## Selecting among sheets that contain magnesium by ionisation energy

We seek, among 8 sheets that contain magnesium, a crystal whose ionisation energy is 8.1 eV, to within 0.1 eV. Candidates are calculated one after another with PBE+D3(BJ) in the unnamed plane-wave code.

The following table gives the band gap of the candidates. The values come from earlier calculations.

| candidate | form | band gap (eV) |
|---|---|---|
| MgSbSe3 | single layer | 1.0 |
| MgCl2 | 4 layers | 5.7 |
| MgZnH4O4 | 3 layers | 2.6 |
| MgAl2H8 | 2 layers | 4.6 |
| MgSn2O3 | single layer | 2.1 |
| MgCdCl4 | 5 layers | 4.0 |
| MgAu2SiS4 | single layer | 1.9 |
| MgCdI4 | 4 layers | 2.3 |

Earlier work on sheets that contain magnesium shows a common tendency. Those with the larger band gap mostly also have the higher ionisation energy. The next candidate is chosen with this in mind.

1. Starting with MgAu2SiS4, we obtain 5.3 eV.
2. Since the value is too low, the next candidate should have a larger band gap. For MgAl2H8 (4.6 eV), the result is 7.8 eV.
3. Too low a result points to a crystal with a larger band gap. The choice is MgCl2, with 5.7 eV. It yields 8.1 eV.

The result falls within the tolerance around the target. This crystal is therefore the one looked for, found after three runs.